Question: at which biaxial strain in the (001) plane does the mean nearest-neighbour distance of PtIrO4 (Pmmm) reach 1.9786 Å, within 0.0007 Å? Calculations with PBE in VASP are used to answer it. Runs are available only at -1.5, -1, -0.5 and 0 %.

At 0 %, the starting point, the result is 1.9914 Å. So far the value is too high, and stretching a crystal usually moves its atoms apart. On that basis -1 % is next. Outcome: 1.9833 Å. The next setting comes from a straight line through the last two runs, which hits the target at roughly -1.58 %. Nearest available is -1.5 %, with 1.9782 Å. With 1.9782 Å at -1.5 %, the target is reached in three runs.